The question is which biaxial strain in the (001) plane brings the density of CoPt3Si3Ge (Pm) to 11.318 g/cm³, within 0.009 g/cm³. It is answered with PET-OMat-S in UPET. Values are available at -1.5, -1, -0.5 and 0 %. Other settings have no entries.

First run: at 0 %, 11.252 g/cm³.

The value so far is too low. Since stretching a crystal usually lowers its density, the next run uses -1 %. It gives 11.367 g/cm³.

By a straight line through the last two points, the target lies at about -0.57 %. Nearest setting: -0.5 %. Result: 11.312 g/cm³.

The target is met within the tolerance. The search ends after three runs.